At which number of layers does the band gap of PbO (P4/nmm) come to 2.3 eV, to within 0.1 eV? We answer this question with r2SCAN+rVV10 calculations in the unnamed code. Only the settings 1, 2, 3 and 4 layers may be used for runs. Intermediate values are not accessible.

We begin at 1 layer, which yields 3.2 eV. The first run was made at the extreme setting, and the value obtained is too high. Only settings on one side remain, so 2 layers is taken next. It gives 2.3 eV. The result therefore meets the target within the tolerance. In total, two runs were needed.